## Finding the biaxial strain in the (11-20) plane that gives SiSn (P3m1) a chosen volume per atom

The question is which biaxial strain in the (11-20) plane gives SiSn (P3m1) a volume per atom of 28.8 Å³, with a tolerance of 0.1 Å³. Runs with PBE in CP2K settle it. The setting must come from the list -2, -1, 0, +1 and +2 %, as these are the only values at which a run is possible.

A first calculation at 0 % returns 28.0 Å³.

The value so far is too low. Since stretching a crystal usually gives it more volume, the next run moves to +2 %, which gives 28.8 Å³.

With this value inside the tolerance, the search stops. It takes two runs in all.